The aim is to find the biaxial strain in the (11-20) plane at which the strain normal to the plane of Au (hcp) reaches 1.588 %, within 0.300 %. This is determined by calculations with PET-OMat-S in UPET 0.3.1. Calculations are available only at the following settings: -1.6, -0.8, +0.8 and +1.6 %.

Run 1 is made at +1.6 % and gives -2.376 %.

It is known that a crystal that is stretched in a plane usually gets thinner across it. As the value was too low, the search moved to -0.8 %, and the result was 1.455 %.

The deviation from the target is within the tolerance. The search therefore ends.